Searching films with (110) faces for a chosen ionisation energy

The goal here is to find, among 10 films with (110) faces, a crystal with an ionisation energy of 4.7 eV, within 0.2 eV. Each candidate is calculated separately with PBEsol in the unnamed plane-wave code.

We start from the band gap of each candidate, which earlier calculations have already provided:

```
candidate      crystal structure                     film  band gap (eV)
BaSrBiCl(110)             P4/mmm                   13.2 Å          0.292
Sr2SnO4(110)                Cmce                   13.0 Å          2.395
AlWO4(110)                  C2/m                   14.5 Å          0.781
Pb2SeS(110)                 P4mm                   15.3 Å          0.556
HC2N3(110)                Cmc2_1                    3.9 Å          2.554
Mg2V2O7(110)                C2/m                    5.0 Å          2.777
HgTe(110)                      –  12 Å, Te at the surface          0.380
K2SiF6(110)                Fm-3m                    8.6 Å          6.863
Ge3Sn(110)                  C2/m          8.0 Å, H-capped          1.061
ScN(110)             zinc blende                    6.8 Å          1.598
```

Among films with (110) faces, earlier results suggest that the ionisation energy is mostly higher when the band gap is larger. The search makes use of this trend.

1. For Pb2SeS(110), the first candidate, the calculated ionisation energy is 4.4 eV.
2. Too low. The next choice is Ge3Sn(110), with a larger band gap of 1.061 eV, and it yields 4.7 eV.

The search ends here, as this crystal matches what we were looking for.